We searched for the biaxial strain in the (10-10) plane at which Al2GaIn3N6 (P3m1) had a band gap of 1.057 eV, allowing a deviation of 0.009 eV. All runs used HSE06@PBE in GPAW. All structures had been relaxed with r2SCAN before we ran the calculations described here. We restricted ourselves to 0, +0.5, +1 and +1.5 %, because no calculations could be carried out at any other setting.

The first run, at 0 %, gave 1.234 eV. We had started at one end of the range, and the result there was already too high. Because no setting lay further out on that side, the search could only continue in the other direction. The next run used +1 % and returned 1.117 eV. The last two runs defined a straight line, which met the target at about +1.51 %. We chose +1.5 % as the nearest setting, and it gave 1.062 eV. This was within the tolerance, so the search stopped here.